Finding the share of As replaced by P that gives LiZnAs (half-Heusler) a target band gap

Here I determine, with PBE calculations in the unnamed plane-wave code, the share of As replaced by P at which LiZnAs (half-Heusler) has a band gap of 1.36 eV within 0.04 eV. I could only run the calculations at 0, 25, 50, 75 and 100 %.

The run at 25 % comes first and gives 0.76 eV. This is below the target, and one run does not show which way to move. A second run at 0 % gives 0.54 eV.

A straight line through the last two runs reaches the target at about 93 %. The nearest available setting is 100 %, which gives 1.34 eV. That is close enough to the target of 1.36 eV, and the search ends here.